### Tuning the band gap of MgCdS2 (P3m1) by strain along [0001] under uniaxial stress

This section determines the strain along [0001] under uniaxial stress at which the band gap of MgCdS2 (P3m1) reaches 1.90 eV, within 0.01 eV, using PBEsol calculations in VASP. Runs can be carried out at -1.5, 0, +1.5 and +3 %, and at no other setting.

A first calculation at +3 % yields 1.79 eV.

The value from the first run, made at the end of the available range, is too low. The search accordingly moves to the settings that remain on one side, beginning with +1.5 %, which gives 1.85 eV.

Following a straight line through the two latest results leads to about +0.3 %. The nearest setting, 0 %, produces 1.90 eV.

The target of 1.90 eV is thereby met within the tolerance, and the search ends after three runs.